Search over strain along [001] under uniaxial stress for a target volume per atom in Mg2Pb (antifluorite)

Calculations with PW91 in SIESTA are used to find the strain along [001] under uniaxial stress at which the volume per atom of Mg2Pb (antifluorite) equals 27.373 Å³ to within 0.030 Å³. Calculations are restricted to the settings -3, -1.5, 0, +1.5 and +3 %.

A first run at 0 % gives a value of 27.692 Å³. Status: the value is too high. It is known that stretching a crystal usually gives it more volume. Setting −3 % lies on the side this indicates, and its result is 27.393 Å³. This is within tolerance of the target, and the search ends.